The biaxial strain in its plane is sought at which MoS2 (single layer) has an electron affinity of 4.7 eV (tolerance 0.1 eV). Runs are done with PBEsol in SIESTA. The available settings are limited to 0, +1, +2 and +4 %, and no runs are possible in between.

At 0 %, the first calculation yields 4.0 eV. Setting +2 % was chosen next. The first run, at the end of the available range, had given a value below the target, which leaves only settings on one side. The run with +2 % gives 4.4 eV. By a linear estimate the target lies at about +3.5 %. The nearest setting, +4 %, is run next and gives 4.7 eV. This agrees with the target within tolerance, which ends the search.